ZrTa4C5 (R-3m): vary pressure until the volume per atom is 11.34 Å³ (tolerance 0.02 Å³). Calculated with MACE-MPA-0 using MACE. Runs are available only at 0, 5, 10 and 15 GPa.

Start at 0 GPa. Result: 11.48 Å³. The result is too high, and pressure lowers the volume per atom. That points to 5 GPa, which was run next and gives 11.33 Å³. That meets the tolerance. No further runs needed. Interpolated setting for exactly 11.34 Å³: about 4.67 GPa.